Matching a target effective hole mass within a set of crystals of four elements

To find a crystal with an effective hole mass of 0.63 mₑ (tolerance 0.07 mₑ) among 13 crystals of four elements, we calculated candidates individually with PBE in VASP.

Below, the candidates are listed together with their band gap, taken from earlier calculations.

<table>
<tr><th>candidate</th><th>structure</th><th>band gap (eV)</th></tr>
<tr><td>AlGaSeO6</td><td>P-42_1m</td><td>0.53</td></tr>
<tr><td>LaGa2BiO6</td><td>R3</td><td>2.95</td></tr>
<tr><td>Cd3HgSe2S2</td><td>Cm</td><td>0.30</td></tr>
<tr><td>Sc4AlIn2N7</td><td>Imm2</td><td>1.06</td></tr>
<tr><td>Al2Ga2InP5</td><td>Imm2</td><td>1.42</td></tr>
<tr><td>LaAl2BO6</td><td>R32</td><td>2.90</td></tr>
<tr><td>BeCd2Te2Se</td><td>P3m1</td><td>0.52</td></tr>
<tr><td>Sr3CaNb2O9</td><td>P-3m1</td><td>2.94</td></tr>
<tr><td>Li2ZrNiO4</td><td>C2/m</td><td>1.26</td></tr>
<tr><td>Lu6TaNbO14</td><td>C2/m</td><td>3.06</td></tr>
<tr><td>Pb4AsTe2Br</td><td>P-1</td><td>0.34</td></tr>
<tr><td>NaMgBO3</td><td>C2/c</td><td>3.61</td></tr>
<tr><td>Cs2Mg2BiSb</td><td>P4mm</td><td>0.73</td></tr>
</table>

Guided by earlier results for crystals of four elements, candidates were chosen on the basis that a larger band gap mostly goes with a larger effective hole mass among them. The first candidate, LaAl2BO6, gives an effective hole mass of 1.65 mₑ. Next, Li2ZrNiO4 was chosen for its smaller band gap of 1.26 eV, since the previous value was too high. It yields 1.40 mₑ. With the value above the target, we turned to Cd3HgSe2S2, whose band gap is smaller at 0.30 eV, giving 0.17 mₑ. Following the linear estimate of about 0.66 eV for the band gap, the next candidate was Cs2Mg2BiSb (0.73 eV), which yields 0.46 mₑ. Assuming a linear relation between the last two points, the target corresponds to a band gap of roughly 0.98 eV. Among the candidates left, Sc4AlIn2N7 is closest at 1.06 eV, and it yields 0.64 mₑ. The search among crystals stopped here, with the sought crystal identified after five runs.